Goal: find which of 12 crystals that contain oxygen has a density of 3.3 g/cm³, within 0.2 g/cm³. We calculate the density one candidate at a time with MACE-MPA-0 in MACE 0.3.16. We already have the mean atomic mass for all candidates, listed here:

| candidate | structure | mean atomic mass (u) |
|---|---|---|
| Ba2YTaO6 | Fm-3m | 64.1 |
| CsSe2O6 | Fd-3m | 43.0 |
| Na3LiO2 | Ibam | 18.0 |
| CuBiO2 | Pnma | 76.1 |
| CdHgSeO | P3m1 | 102.0 |
| Ca2MgOsO6 | Fm-3m | 39.1 |
| ZrHfSn2O6 | R3m | 60.3 |
| LaSc2BiO6 | I-42m | 53.4 |
| MgSc2O4 | R3m | 25.5 |
| YAuTeO | P3m1 | 107.4 |
| GaSnBO4 | Pnma | 37.6 |
| FeNiO2 | P4/mmm | 36.6 |

Earlier work on crystals that contain oxygen suggests a rule of thumb: where the mean atomic mass is higher, the density is mostly higher too. We follow it here. Run 1 is Ca2MgOsO6, and the density comes out as 5.4 g/cm³. Since the value exceeds the target, the next candidate is Na3LiO2, whose mean atomic mass is lower at 18.0 u. Its result is 1.9 g/cm³. From a straight line through the last two results, we'd want a mean atomic mass near 26.4 u. MgSc2O4 comes nearest (25.5 u) and gives 3.4 g/cm³. This is the crystal we were looking for, found after three runs.